At which biaxial strain in its plane does the mean nearest-neighbour distance of C (single layer) come to 1.4008 Å, within 0.0040 Å? We answer this with LCBOP calculations in LAMMPS. Calculations are available only at -3, -1.5, 0, +1.5 and +3 %.

Starting at 0 %, we obtain 1.4199 Å.

It is known that stretching a crystal usually moves its atoms apart. As the result was too high, the search moved to -1.5 % and obtained 1.3986 Å. This value falls within the tolerance, and no further runs are needed.